# Searching crystals that contain boron for a given density

Which of 14 crystals that contain boron has a density of 11.121 g/cm³, within 0.300 g/cm³? The density is calculated for one candidate at a time, with rSCAN in VASP. The candidates and their known values of the mean atomic mass are given below.

```json
[
  {"candidate": "AlBPN", "structure": "Pmm2", "mean atomic mass (u)": 21},
  {"candidate": "TaB2", "structure": "P6/mmm", "mean atomic mass (u)": 68},
  {"candidate": "B2SbAs", "structure": "P3m1", "mean atomic mass (u)": 55},
  {"candidate": "MoB3", "structure": "R-3m", "mean atomic mass (u)": 32},
  {"candidate": "NbB2", "structure": "P6/mmm", "mean atomic mass (u)": 38},
  {"candidate": "B2AsN", "structure": "P-4m2", "mean atomic mass (u)": 28},
  {"candidate": "InBP2", "structure": "P-4m2", "mean atomic mass (u)": 47},
  {"candidate": "B2AsN", "structure": "R3m", "mean atomic mass (u)": 28},
  {"candidate": "BAsO4", "structure": "I-4", "mean atomic mass (u)": 25},
  {"candidate": "TiTa3B4", "structure": "Pm-3m", "mean atomic mass (u)": 79},
  {"candidate": "Ta2NbB6", "structure": "R-3m", "mean atomic mass (u)": 58},
  {"candidate": "BPO4", "structure": "I-4", "mean atomic mass (u)": 18},
  {"candidate": "B2BiAs", "structure": "P-4m2", "mean atomic mass (u)": 76},
  {"candidate": "Sc2InBN4", "structure": "I-4m2", "mean atomic mass (u)": 34}
]
```

Earlier results for crystals that contain boron show that those with a higher mean atomic mass mostly have a higher density. This guides the choice of candidates.

The search begins with B2BiAs. Its density is 7.470 g/cm³. Too low. A higher mean atomic mass should help, so TiTa3B4 (79 u) comes next and yields 11.046 g/cm³. With this result, the search has found its crystal after two runs.